Goal: find which of 11 crystals of space group Immm has a phonon-limited resistivity at 300 K of 22.5 μΩ cm, within 0.9 μΩ cm. We calculate the phonon-limited resistivity at 300 K one candidate at a time with PBEsol in the unnamed code. For a start, here is the Drude plasma energy of each candidate from earlier calculations.

| candidate | Drude plasma energy (eV) |
|---|---|
| Nb2NiSi2 | 2.7 |
| Cu2Ag | 8.6 |
| NiRh2 | 6.0 |
| PdRh2 | 6.9 |
| NiW2B2 | 3.5 |
| Au2Pt | 6.8 |
| HfTi2C3 | 3.4 |
| PdW2B2 | 3.6 |
| PtRh2 | 8.9 |
| Zr2AlSi2 | 4.2 |
| Hf3CN2 | 7.2 |

In earlier results for crystals of space group Immm, those with a higher Drude plasma energy mostly showed a lower phonon-limited resistivity at 300 K. So we lean on the Drude plasma energy when choosing.

NiW2B2 goes first and gives 24.1 μΩ cm. Too high, so we chose PdW2B2, with a higher Drude plasma energy of 3.6 eV. It gives 30.4 μΩ cm. That went the wrong way for PdW2B2. Drude plasma energy clearly isn't the whole story, but the search goes on. Since the value exceeds the target, the next candidate is NiRh2, whose Drude plasma energy is higher at 6.0 eV. Its result is 11.6 μΩ cm. Linear estimate: a Drude plasma energy of about 4.6 eV. The nearest remaining candidate is Zr2AlSi2 at 4.2 eV, which gives 21.9 μΩ cm. That settles it: this is the crystal we were looking for.